Screening crystals of space group Pa-3 for a target Young's modulus

The aim is to find which of 11 crystals of space group Pa-3 has a Young's modulus of 127.4 GPa, within 10.0 GPa. The Young's modulus is calculated with PET-OMAD-S in UPET, one candidate at a time. The table lists the mean nearest-neighbour distance of the candidates, taken from earlier calculations.

```
candidate  mean nearest-neighbour distance (Å)
NiSe2                                    2.414
PtP2                                     2.255
MgTe2                                    2.826
AlAs                                     2.423
PtBi2                                    2.776
SiO2                                     1.820
ZnSe2                                    2.458
GeO2                                     1.925
SnO2                                     2.087
RhTe2                                    2.660
SiSb2                                    2.749
```

Among crystals of space group Pa-3, a larger mean nearest-neighbour distance has mostly gone with a lower Young's modulus in earlier results. The search uses this as a guide.

We start with SiO2, which gives 543.5 GPa. This is too high, so a crystal with a larger mean nearest-neighbour distance is next: SiSb2, at 2.749 Å. It gives 52.3 GPa. By a straight line through the two latest results, the target lies near a mean nearest-neighbour distance of 2.607 Å. RhTe2, at 2.660 Å, is nearest and gives 122.1 GPa. With the target of 127.4 GPa met within tolerance, this crystal ends the search. In total, three runs were made.